Goal: find the thickness of a film with (110) faces that brings the density of states near the Fermi level of CuTe (rock salt) to 1.112 states/eV per atom, give or take 0.030 states/eV per atom. Method: PBEsol, code: VASP 6.6.1. Runs are possible only at 3.8, 5.7, 7.6 and 9.5 Å.

Our first setting is 7.6 Å. It gives 0.628 states/eV per atom. Below target. To learn which way the value moves, we run at 3.8 Å as well and obtain 1.103 states/eV per atom. That is within the tolerance, so the search ends here.